This search covers 12 crystals of space group P6/mmm that contain germanium and looks for a volume per atom of 15.76 Å³ within 0.20 Å³, using PBEsol as implemented in the unnamed code for one candidate after another. For every candidate we already know the mean atomic mass. It is listed below.

```
candidate,mean atomic mass (u)
GaIr3Ge2,131.9
HfCo6Ge6,74.5
Mn3Ge2Pb,86.2
NbRh6Ge6,88.2
GaRh3Ge2,87.3
HfFe6Ge6,73.0
NbIr6Ge6,129.4
SrGe2,77.6
LaPd2Ge3,94.9
Mn3Ge2Sn,71.5
Mn3CdGe2,70.4
TiCo6Ge6,64.4
```

To pick candidates we lean on earlier results for crystals of space group P6/mmm that contain germanium: those with a higher mean atomic mass mostly have a larger volume per atom.

First up is LaPd2Ge3, with a result of 18.52 Å³. Too high. The next candidate is SrGe2, with a lower mean atomic mass of 77.6 u, and it gives 24.89 Å³. The value for SrGe2 moved the wrong way, which shows that the mean atomic mass is not the whole story. We keep going. To bring the value down we choose a lower mean atomic mass: TiCo6Ge6 has 64.4 u and gives 12.47 Å³. Fitting a straight line to the last two results gives an estimated mean atomic mass of 67.9 u. Mn3CdGe2, at 70.4 u, is the best match left. It yields 15.74 Å³. That is close enough to 15.76 Å³, and this crystal is the one we were after.